**MgTe (zinc blende): finding the isotropic strain that gives the wanted shortest interatomic distance**

This entry records a search over isotropic strain for MgTe (zinc blende). The target is a shortest interatomic distance of 2.776 Å, within 0.003 Å, and each run is an LDA calculation in the unnamed code. The available runs cover -3, -2.5, -2, -1.5, -1, 0, +0.5, +1, +1.5 and +2.5 % and nothing in between.

My first calculation is at +2.5 %. It gives 2.826 Å. At this point the value was too high, and it is known that stretching the lattice lengthens the bonds. Following that, I tried +1.5 %, which gave 2.799 Å. Drawing a straight line through the last two results puts the target at about +0.65 %. At +0.5 %, the nearest setting I can use, the result is 2.771 Å. The target sits between the values at +0.5 % and +1.5 %. At +1 %, in between, I get 2.785 Å. This search has no successful setting. Between the neighbouring settings +0.5 % and +1 % the result passes the target of 2.776 Å, but neither run lands within the tolerance. I record +0.5 %, at 2.771 Å, as the closest. A straight line between the two results crosses the target at about +0.68 %.

All runs described above are listed below in the order I made them.

\begin{tabular}{lr}
\hline
strain (\%) & shortest distance (Å) \\
\hline
2.5 & 2.826 \\
1.5 & 2.799 \\
0.5 & 2.771 \\
1 & 2.785 \\
\hline
\end{tabular}